Search for the strain along [1-100] under uniaxial stress at which HfSiC2 (P3m1) reaches a set volume per atom

I want to find the strain along [1-100] under uniaxial stress at which HfSiC2 (P3m1) has a volume per atom of 12.87 Å³, within 0.01 Å³. For this, I run SevenNet-0 calculations in SevenNet. I can run the calculations only at the following settings: -2.4, -1.6, -0.8 and 0 %.

I start at 0 %. The result is 12.90 Å³.
So far the value is too high. It is known that stretching a crystal usually gives it more volume. I therefore choose −1.6 % as the next setting and obtain 12.83 Å³.
A straight line through the last two runs reaches the target at about −0.69 %. The nearest available setting is −0.8 %, which gives 12.87 Å³.
With this the target is met, and I close the search after three runs.